Reaching a wanted volume per atom in GaAl3N4 (Cm) by adjusting the biaxial strain in the (001) plane

Using PBEsol in VASP, we search for the biaxial strain in the (001) plane at which the volume per atom of GaAl3N4 (Cm) equals 10.58 Å³ to within 0.02 Å³. The calculations, however, can be carried out only at -2.25, -1.5, -0.75 and 0 %, so any answer has to come from among these settings.

The search opens with a run at -1.5 %, which gives 10.48 Å³. To correct a value that is too low, we use the fact that stretching a crystal usually gives it more volume. It points to 0 % as the next setting, for which we find 10.69 Å³. The straight line through the two most recent runs crosses the target at about -0.79 %. Taking the closest available setting, -0.75 %, we find 10.59 Å³. This meets the target of 10.58 Å³ within the tolerance, which brings the search to an end.

All of the runs described above appear in the table below, which keeps them in the order in which they were made.

\begin{tabular}{lr}
\hline
strain (\%) & volume per atom (Å³) \\
\hline
-1.5 & 10.48 \\
0 & 10.69 \\
-0.75 & 10.59 \\
\hline
\end{tabular}